The question here is which biaxial strain in the (001) plane brings the density of Y2C3N6 (C2/m) to 3.67 g/cm³, within 0.01 g/cm³. I ran r2SCAN in the unnamed plane-wave code to find it. The available runs cover -2.4, -1.2, 0, +1.2 and +2.4 % and nothing in between.

Starting at +2.4 %, I obtain 3.39 g/cm³. With the value too low, I used what is known from physics: stretching a crystal usually lowers its density. That pointed me to 0 %, and the run gave 3.53 g/cm³. From a straight line through the last two runs I expect the target near -2.4 %, so I go to -2.4 %, the closest available. The result is 3.67 g/cm³. This lies close enough to the target of 3.67 g/cm³, and I stopped after three runs.